The aim was to find which of 11 crystals that contain tantalum had a formation energy of -0.7500 eV/atom, within 0.0300 eV/atom. The formation energy was calculated with PET-OMat-S in UPET for one candidate at a time. The table below gives the mean nearest-neighbour distance of every candidate, as known from previous calculations.

| candidate | mean nearest-neighbour distance (Å) |
|---|---|
| TaNb5N6 (R3) | 2.00 |
| TaAl2Pt (Pmc2_1) | 2.74 |
| TaAlAgRu (I-4m2) | 2.71 |
| TaNbMoP3 (P3m1) | 2.51 |
| TaW7N8 (Fmm2) | 2.21 |
| Ta8Ni3Pt (P422) | 2.57 |
| TaNbSi2 (Pmmm) | 2.60 |
| TaVMo2P4 (Pmm2) | 2.45 |
| TaW2Si3Ge3 (I4mm) | 2.67 |
| TiTa8NbMo2 (P-1) | 2.77 |
| Ti2Ta (cubic Laves) | 2.79 |

The choice of candidates was guided by earlier results for crystals that contain tantalum, in which the formation energy was mostly higher where the mean nearest-neighbour distance was larger.

For Ti2Ta, the first candidate, the calculated formation energy was 0.1924 eV/atom. The value lay above the target, so the search moved to a smaller mean nearest-neighbour distance. For TaNb5N6, with 2.00 Å, the calculation gave -0.7343 eV/atom. The crystal was therefore the one sought, and the search concluded.